At which pressure does the change in volume per atom of ZnCd4HgS6 (Cm) reach −4.877 %, within 0.200 %? We answer this with SevenNet-0 calculations in SevenNet. Keep in mind that runs can be done at 1, 2, 3 and 4 GPa and nowhere in between.

Start with 2 GPa: the result is −3.352 %. That is too high, and one run does not show which way to go, so we try 3 GPa. It gives −4.822 %. This meets the target within the tolerance, and the search ends.